We ask at which strain along [0001] under uniaxial stress the mean nearest-neighbour distance of NbC (WC type) reaches 2.248 Å, within 0.001 Å. We answer this with PBEsol calculations in VASP 6.6.1. Calculations are available only at -1.6, -0.8, 0, +0.8 and +1.6 %.

We begin with 0 %, which gives 2.257 Å.

The current result is too high. It is known that stretching a crystal usually moves its atoms apart. This points to -1.6 %, which yields 2.248 Å. This agrees with the target within the tolerance, and the search ends.